The goal is a refractive index at 193 nm of 2.479, within 0.020, among 9 crystals that contain strontium. Each candidate is calculated in turn, using PBEsol in GPAW.

The table below lists the band gap for each candidate, as known from earlier calculations.

| candidate | structure | band gap (eV) |
|---|---|---|
| BaSrSb2O6 | Cm | 0.81 |
| SrTiO3 | cubic perovskite | 1.85 |
| SrCaRu2O6 | P4/mmm | 0.00 |
| SrVO3 | cubic perovskite | 0.00 |
| Sr2SiGeO6 | P4/mmm | 1.14 |
| BaSrP2O6 | Cm | 1.13 |
| SrSnO3 | Imma | 1.92 |
| BaSrAs2O6 | Cm | 0.89 |
| SrNbO3 | R-3c | 0.00 |

Guiding the search is a trend seen earlier in crystals that contain strontium, whose members with a larger band gap mostly show a higher refractive index at 193 nm. Starting from BaSrAs2O6, the calculated refractive index at 193 nm is 2.400. Below target, so we choose a larger band gap. BaSrP2O6 (1.13 eV) gives 2.041. Against expectation, BaSrP2O6 took the value away from the target. Clearly more than band gap matters here, and the search goes on. With the result too low, we turn to SrSnO3, which has a larger band gap (1.92 eV). Result: 2.464. This crystal is the one sought, so the search ends after three runs.